We want to find, among 10 crystals that contain silicon, one with a maximum zone-centre phonon frequency without LO shift of 962.00 cm⁻¹, give or take 20.00 cm⁻¹. I calculate the maximum zone-centre phonon frequency without LO shift with PBE in the unnamed code for one candidate after the other.

The mean atomic mass of each candidate is already known and is listed below.

| candidate | structure | mean atomic mass (u) |
|---|---|---|
| TaW3Si8 | I4/mmm | 79.76 |
| Si3N4 | P6_3/m | 20.04 |
| SnSiO4 | I4_1/amd | 35.13 |
| HfSi2SnO8 | Cmmm | 40.11 |
| GdPdRuSi2 | I-4m2 | 84.18 |
| ZrSi4Ge5 | I-4m2 | 56.67 |
| Ni2SiGe | P2_1/m | 54.53 |
| ZrSiC2 | P6_3mc | 35.83 |
| Ti2SiGe | Pmmm | 49.11 |
| InPt5Si | P4/mmm | 159.76 |

Earlier results for crystals that contain silicon show that those with a higher mean atomic mass mostly have a lower maximum zone-centre phonon frequency without LO shift, so I used that to guide the choice.

Starting with Ni2SiGe, the result was 372.44 cm⁻¹.

That is too low, so the next candidate has a lower mean atomic mass: Si3N4, with 20.04 u. It gave 1026.85 cm⁻¹.

Drawing a straight line through the last two results, the target should lie near a mean atomic mass of 23.46 u. The closest remaining candidate is SnSiO4 (35.13 u), which gave 948.67 cm⁻¹.

Since that is close enough to 962.00 cm⁻¹, this crystal is the one the search was meant to find, and the search ends after three runs.